The question is at which strain along [001] under uniaxial stress the volume per atom of WMoO6 (Imma) reaches 14.30 Å³, within 0.02 Å³. Calculations with PET-OMAD-S in UPET 0.3.1 answer it. The set of accessible settings is limited to 0, +1.2, +2.4 and +3.6 %.

The first run is made at 0 %. It gives 13.95 Å³.

The last result was too low. It follows from physics that stretching a crystal usually gives it more volume. The search accordingly proceeds to +1.2 %. The run gives 14.07 Å³.

A linear estimate from the last two runs gives about +3.5 %. The closest setting available is +3.6 %. The run there gives 14.30 Å³.

This matches the target of 14.30 Å³ closely enough. The search ends.

The following table gives every run described so far. The rows follow the order in which the runs were made.

| strain (%) | volume per atom (Å³) |
|---|---|
| 0 | 13.95 |
| 1.2 | 14.07 |
| 3.6 | 14.30 |